**Locating the pressure at which Si2GeN4 (P2_1/m) reaches a target band gap**

For Si2GeN4 (P2_1/m), we vary the pressure until the band gap matches 4.072 eV within 0.020 eV. All runs use vdW-DF-C09 in SIESTA. We relax all crystal structures with PBEsol before these calculations. The available settings are limited to 0, 5, 10 and 15 GPa.

The first run, at 0 GPa, gives 3.634 eV. The result at the extreme setting lies below the target, which leaves settings on a single side. Of these, 10 GPa is the next to run, and it returns 3.935 eV. A linear estimate from the last two runs places the target near 14.6 GPa. We run the closest available setting, 15 GPa, and obtain 4.065 eV. This satisfies the tolerance, and the search concludes.